Target uniaxial stress for LaPdRuSn2 (I-4m2): search over strain along [001] under uniaxial stress

For LaPdRuSn2 (I-4m2), the strain along [001] under uniaxial stress giving a uniaxial stress of 1.0 GPa within 0.1 GPa is located by calculations with PBE in GPAW. Runs can be performed at -1.6, -0.8, +0.8 and +1.6 %, and at no other setting.

At −0.8 %, the first run yields −0.4 GPa.
It is known that more stretching needs more tensile stress. As the value was too low, the search moved to +1.6 %, and the result was 1.0 GPa.
The deviation from the target is within the tolerance. The search therefore ends.